The density of states near the Fermi level of crystals of two elements and the search for a target value

This section identifies which of 14 crystals of two elements has a density of states near the Fermi level of 1.4 states/eV per atom, within 0.1 states/eV per atom. We calculated candidates one by one with PBEsol in GPAW.

For each candidate, the volume per atom is known from earlier calculations, as shown in the following table.

```
candidate   structure  volume per atom (Å³)
GaFe        CsCl type                 11.84
HfAl3      Cu3Au type                 16.75
Co7Ru           Im-3m                 11.20
PtBi        CsCl type                 20.82
LuRu        CsCl type                 17.78
Li3Al2           R-3m                 16.07
CuF            I4/mmm                 11.60
VSi2             Fddd                 12.55
MgIn2          I4/mmm                 23.28
Al7Cu            Cmmm                 15.52
NaPd3          I4/mmm                 15.36
AgMo           P4/mmm                 15.69
Ru8W           I4/mmm                 13.63
SnP              I4mm                 21.56
```

For crystals of two elements, earlier results show that the density of states near the Fermi level is mostly lower where the volume per atom is larger. The search made use of this.

The first calculation, for VSi2, gives 0.5 states/eV per atom.

The result falls short of the target. Co7Ru, with its smaller volume per atom of 11.20 Å³, gives 1.5 states/eV per atom.

This crystal meets the target of 1.4 states/eV per atom, and the search ends.